**Finding the share of Ti replaced by Zr that gives TiN (rock salt) a chosen longitudinal speed of sound**

The task: find the share of Ti replaced by Zr at which TiN (rock salt) has a longitudinal speed of sound of 8.4 km/s, within 0.1 km/s. We calculate with PET-OMAD-S in UPET 0.3.1. We treat the settings as a discrete list: 0, 25, 50, 75 and 100 %. A run at any value outside this list is not possible.

Our first setting is 75 %. It gives 7.8 km/s. Too low. With only one run we lack a direction, so we calculate at 50 % and find 8.3 km/s. With this value inside the tolerance, the search is complete after two runs.